# GaTe (single layer): reaching a target effective hole mass by varying the strain along the line at right angles to a shortest lattice vector under uniaxial stress

The effective hole mass of GaTe (single layer) depends on the strain along the line at right angles to a shortest lattice vector under uniaxial stress. Which strain along the line at right angles to a shortest lattice vector under uniaxial stress gives 1.73 mₑ, within 0.02 mₑ? WC calculations in FLEUR MaX-R8.1 are used to find out. Before these calculations, all structures had been relaxed with PBE. Runs are available only at 0, +1.5, +3 and +6 %.

The search starts at +1.5 %. The result is 1.58 mₑ. Too low. A second run at 0 % shows which way to go. It gives 1.73 mₑ. That is close enough to 1.73 mₑ. Search done after two runs.